# A search among crystals of space group R3m for a given density of states near the Fermi level

We ask which of 11 crystals of space group R3m has a density of states near the Fermi level of 0.563 states/eV per atom, within 0.020 states/eV per atom, and calculate the density of states near the Fermi level one candidate at a time with PBE+D3(BJ) in VASP. The structures come from a prior relaxation with PBE. For every candidate, we know the mean atomic mass in advance, as the table shows.

```
candidate   mean atomic mass (u)
AlGaPN                      35.4
CuSnTeSe                    97.2
SnGeSiC                     57.9
In5Bi3                     150.1
GaInCuO4                    44.6
Sn5Bi3                     152.6
Al2Ga2As3N                  54.0
Ge2SnPb                    117.8
LiSnTeSe                    83.1
AuSbTe2                    143.5
CdSnTe3                    122.8
```

Earlier work on crystals of space group R3m shows the density of states near the Fermi level mostly rising together with the mean atomic mass, so candidates with a higher mean atomic mass are expected to have a higher density of states near the Fermi level.

AlGaPN comes first and gives 0.156 states/eV per atom. Too low. The next candidate, CdSnTe3, has a higher mean atomic mass (122.8 u) and yields 0.555 states/eV per atom. It is the crystal the search is after, so no further candidate is checked.